Target: a volume per atom of 14.54 Å³ for CoPd3Si3Ge (Pm), within 0.02 Å³, set by biaxial strain in the (001) plane. Runs use PET-MAD-S 1.6 in UPET. Calculations are available only at -1, 0, +1 and +2 %.

Starting at −1 % gives 14.10 Å³. Because stretching a crystal usually gives it more volume, a value that is too low calls for a move to 0 %. That setting gives 14.24 Å³. The last two runs, joined by a straight line, reach the target at about +2.1 %. The run at +2 %, the nearest setting, yields 14.54 Å³. This meets the target within the tolerance, and no further runs are needed.

Below, the same runs appear in the order in which they were carried out.

| strain (%) | volume per atom (Å³) |
|---|---|
| −1 | 14.10 |
| 0 | 14.24 |
| 2 | 14.54 |